This search runs through 16 point defects in crystals that contain boron, one calculation at a time, until one has a defect formation energy of 4.375 eV, within 0.200 eV. All calculations use PET-OMat-S in UPET 0.3.1.

Here is the maximum shift of a host atom for each candidate, as found in earlier calculations.

```json
[
  {"candidate": "GaB2As3", "crystal structure": "P3m1", "defect": "H interstitial, cell of 25 atoms", "max. shift of a host atom (Å)": 0.3},
  {"candidate": "YB2", "crystal structure": "P6/mmm", "defect": "C interstitial, −1% biaxial strain in the (0001) plane, cell of 37 atoms", "max. shift of a host atom (Å)": 0.5},
  {"candidate": "VB2", "crystal structure": "P6/mmm", "defect": "C interstitial, cell of 25 atoms", "max. shift of a host atom (Å)": 0.2},
  {"candidate": "CrB2", "crystal structure": "P6/mmm", "defect": "Cr vacancy, cell of 23 atoms", "max. shift of a host atom (Å)": 0.0},
  {"candidate": "Fe2MoB4", "crystal structure": "Immm", "defect": "B vacancy (5-fold site), cell of 34 atoms", "max. shift of a host atom (Å)": 0.1},
  {"candidate": "HfTiBN", "crystal structure": "R3m", "defect": "Ti vacancy, cell of 27 atoms", "max. shift of a host atom (Å)": 0.9},
  {"candidate": "FeCoB2", "crystal structure": "Pmn2_1", "defect": "Co-on-Fe antisite, cell of 32 atoms", "max. shift of a host atom (Å)": 0.0},
  {"candidate": "Mg6Zn2BN", "crystal structure": "P4/mmm", "defect": "B vacancy, cell of 39 atoms", "max. shift of a host atom (Å)": 0.1},
  {"candidate": "Fe6Ge2B", "crystal structure": "P-62m", "defect": "Fe vacancy (13-fold site), cell of 26 atoms", "max. shift of a host atom (Å)": 0.1},
  {"candidate": "AlBP2", "crystal structure": "R3m", "defect": "Al vacancy, cell of 27 atoms", "max. shift of a host atom (Å)": 0.5},
  {"candidate": "Cu4BN2Cl", "crystal structure": "P4/mmm", "defect": "Cl-on-N antisite, cell of 32 atoms", "max. shift of a host atom (Å)": 0.6},
  {"candidate": "ZrTaB2", "crystal structure": "R-3m", "defect": "Zr-on-Ta antisite, cell of 28 atoms", "max. shift of a host atom (Å)": 0.1},
  {"candidate": "LiBC5", "crystal structure": "Amm2", "defect": "B interstitial, cell of 29 atoms", "max. shift of a host atom (Å)": 0.4},
  {"candidate": "MnCoB2", "crystal structure": "I-4m2", "defect": "B vacancy (site 2 of 2), cell of 31 atoms", "max. shift of a host atom (Å)": 0.1},
  {"candidate": "AlB4P5", "crystal structure": "Cm", "defect": "B vacancy (site 2 of 4), cell of 29 atoms", "max. shift of a host atom (Å)": 0.5},
  {"candidate": "GaBAsP", "crystal structure": "R3m", "defect": "P vacancy, −1.2% biaxial strain in the (0001) plane, cell of 27 atoms", "max. shift of a host atom (Å)": 0.4}
]
```

The choice of candidates is guided by what earlier results show for point defects in crystals that contain boron: a larger maximum shift of a host atom usually comes with a higher defect formation energy. We start with the Zr-on-Ta antisite in ZrTaB2. Its defect formation energy is 0.773 eV. The last result lies below the target, which calls for a larger maximum shift of a host atom. The candidate the Cl-on-N antisite in Cu4BN2Cl, at 0.6 Å, yields 2.033 eV. Too low, so we move to a larger maximum shift of a host atom. The choice is the Ti vacancy in HfTiBN, whose maximum shift of a host atom is 0.9 Å, and its result is 4.419 eV. The target of 4.375 eV has now been reached closely enough, and this crystal ends the search after three runs.